### Biaxial strain in the (001) plane needed for a given volume per atom in CdSnSb2 (I-42d)

Which biaxial strain in the (001) plane gives CdSnSb2 (I-42d) a volume per atom of 33.955 Å³, to within 0.040 Å³? PBEsol runs in GPAW 26.7.0 settle this. Only the settings -1.5, -0.75, 0, +0.75 and +1.5 % are available for runs.

At -0.75 % the first run gives 33.736 Å³. 0 % is chosen next, because the value is too low and stretching a crystal usually gives it more volume. It gives 33.935 Å³. The target 33.955 Å³ is met within the tolerance, and the search ends.